A search was made among 12 crystals that contain copper for a longitudinal speed of sound of 4.313 km/s, within 0.070 km/s, with each candidate calculated in turn using EAM in LAMMPS.

Values of the mean atomic mass, already known for every candidate, are given in the table below.

\begin{tabular}{lrr}
\hline
candidate & structure & mean atomic mass (u) \\
\hline
Al6NiCuPt2 & P3m1 & 67 \\
CoCu3 & Pmm2 & 62 \\
CoNiCuPt & P4mm & 94 \\
CoCu5 & C2/m & 63 \\
Co5Cu3 & Pmm2 & 61 \\
Cu6Au & R-3m & 83 \\
Co2NiCu2 & Immm & 61 \\
Fe8Ni3Cu & P-3m1 & 57 \\
Al3Cu & Cu3Au type & 36 \\
CoCu2Ag & P3m1 & 73 \\
CoCu2Ag & P-6m2 & 73 \\
CoNi2Cu & Cmmm & 60 \\
\hline
\end{tabular}

Earlier work on crystals that contain copper had shown a general tendency for a higher mean atomic mass to accompany a lower longitudinal speed of sound, and the search followed this tendency.

1. CoCu5 was calculated first, and its longitudinal speed of sound was found to be 4.775 km/s.
2. As the value exceeded the target, the next candidate was CoCu2Ag (P3m1), whose mean atomic mass was higher at 73 u. The result was 4.354 km/s.

This crystal satisfied the requirement of 4.313 km/s, and the search closed after two runs.